# The pressure that gives MoSiC2 (P-4m2) a chosen lattice parameter c

Task: find the pressure at which the lattice parameter c of MoSiC2 (P-4m2) reaches 4.755 Å, within 0.002 Å. Calculations with PBEsol in VASP answer this. The available settings are 0, 2.5, 5 and 7.5 GPa, and nothing in between can be run.

The first run, at 7.5 GPa, gives 4.745 Å. Because pressure usually shortens the lattice parameters, a value that is too low calls for a move toward 5 GPa. There the result is 4.755 Å. Here the search ends, since the result is within the tolerance.